### The bulk modulus of crystals of three elements: locating a match

Among 14 crystals of three elements, which one has a bulk modulus of 50.4 GPa (within 7.0 GPa)? We compute candidates singly with vdW-DF-C09 in SIESTA 5.4.2. Earlier calculations supply the mean nearest-neighbour distance for all candidates. We list them in the table below.

```
candidate     structure  mean nearest-neighbour distance (Å)
ZrSnTe4           P-3m1                               2.9364
Zn2SeS             P3m1                               2.3483
Cs2HgTe         Heusler                               3.7467
TaCuO3             R-3c                               1.9997
In2SeS            P-6m2                               2.6096
Ba3Al2In2          Immm                               3.0931
LiZnN      half-Heusler                               2.1110
Ba3Al2Pb2          Immm                               3.0920
ZnNiBi2           P-3m1                               2.6579
SnPbO2           P4/nmm                               2.2925
GaAlSb2             R3m                               2.6722
FeNiPd2            P2/m                               2.6078
In4CuAg            I422                               2.8275
LaMgAg2         Heusler                               3.0904
```

Earlier results for crystals of three elements show that those with a larger mean nearest-neighbour distance mostly have a lower bulk modulus. We use this to guide the choice. The first candidate is Zn2SeS, and its bulk modulus comes out as 75.0 GPa. That is too high, so we take a crystal with a larger mean nearest-neighbour distance: FeNiPd2, with 2.6078 Å. It gives 210.6 GPa. The rule of thumb fails for FeNiPd2: its result moves away from the target. The mean nearest-neighbour distance is not all that counts, and the search continues. We need a larger mean nearest-neighbour distance and take Cs2HgTe, with 3.7467 Å. It returns 21.3 GPa. We need a smaller mean nearest-neighbour distance and take Ba3Al2Pb2, with 3.0920 Å. It returns 34.0 GPa. Since the value is too low, we choose ZrSnTe4, with a smaller mean nearest-neighbour distance of 2.9364 Å, and obtain 32.9 GPa. The result for ZrSnTe4 moves away from the target, against the rule of thumb, so the mean nearest-neighbour distance is not all that counts. The search continues. We need a smaller mean nearest-neighbour distance and take GaAlSb2, with 2.6722 Å. It returns 52.7 GPa. With this the target 50.4 GPa is reached, and this crystal is our answer. The search uses six runs.